# Selecting a crystal from crystals of space group Imma by its volume per atom

Among 13 crystals of space group Imma, the workflow searches for one with a volume per atom of 22.78 Å³ within 0.70 Å³. The volume per atom is obtained from r2SCAN calculations in VASP 6.6.1, one candidate at a time.

For all candidates, the mean atomic mass is available before the search begins. The values are as follows.

| candidate | mean atomic mass (u) |
|---|---|
| In2PTe | 97.1 |
| GeSnSe4 | 84.5 |
| PdPbS2 | 94.4 |
| HfSnSe4 | 102.2 |
| Hf2TiNbN4 | 69.2 |
| WSnSe4 | 103.1 |
| La2AsN | 91.7 |
| BaHfTi2O7 | 47.6 |
| AlInO3 | 38.0 |
| ZrTiSe4 | 75.8 |
| HfSnS4 | 70.9 |
| HfSnTe4 | 134.6 |
| VIr2W | 154.8 |

The choice of candidates is guided by earlier results for crystals of space group Imma: there, a higher mean atomic mass mostly comes with a larger volume per atom. The search begins with AlInO3, which gives 9.95 Å³. To bring the value up, the next candidate should have a higher mean atomic mass. The choice is PdPbS2, at 94.4 u, which gives 22.39 Å³. The search is complete after two runs, because this crystal matches the target within the tolerance.